### C (diamond): finding the share of C replaced by Si that gives a chosen maximum zone-centre vibration frequency

The task is to find the share of C replaced by Si that gives C (diamond) a maximum zone-centre vibration frequency of 566 cm⁻¹, to within 30 cm⁻¹. The maximum zone-centre vibration frequency is calculated with PBE in VASP 6.6.1. The available runs are limited to 0, 37.5, 50, 87.5 and 100 %.

The first run, at 37.5 %, gives 882 cm⁻¹. With the value above the target, a probe at 50 % follows. It returns 803 cm⁻¹. A linear estimate from the last two runs puts the target near 88 %. We run at 87.5 %, the closest available setting, and obtain 574 cm⁻¹. The tolerance is satisfied. The search therefore ends.

The table below lists all runs described above in the order in which they were made.

| share replaced (%) | max. vibration at Γ (cm⁻¹) |
|---|---|
| 37.5 | 882 |
| 50 | 803 |
| 87.5 | 574 |